To answer at which pressure the band gap of KYS2 (R-3m) reaches 2.41 eV within 0.01 eV, runs with RPBE in VASP are carried out. Within this work, runs are possible at 0, 1, 2 and 3 GPa and at no other settings.

With 0 GPa as the first setting, the result is 2.53 eV. A value that is too high at an end of the range leaves just one direction to go. So the search moves to 1 GPa. This run gives 2.49 eV. Drawing a straight line through the last two results puts the target at about 3.0 GPa, so the next run is at 3 GPa, the nearest setting available. It gives 2.41 eV. With this value inside the tolerance, the search is complete after three runs.